The biaxial strain in the (11-20) plane at which the maximum zone-centre phonon frequency without LO shift of InCuO2 (P6_3/mmc) equals 715.56 cm⁻¹, to within 3.00 cm⁻¹, is found by calculations in UPET with PET-MAD-S 1.6+D3(BJ). Only the following settings are available for calculation: -1.6, -0.8, 0, +0.8 and +1.6 %.

At -1.6 %, the first run yields 754.12 cm⁻¹.

The first run used a setting at one end of the range, and its value was too high. Only settings on one side remain, so the next run uses 0 %. It gives 722.51 cm⁻¹.

The value moved toward the target but did not reach it. Going further, to +0.8 %, gives 707.31 cm⁻¹.

The search ends without a match. The neighbouring settings 0 % and +0.8 % give results on either side of 715.56 cm⁻¹, and both lie outside the tolerance. The nearer of the two is 0 % (722.51 cm⁻¹). Linear interpolation places the target at about +0.37 %.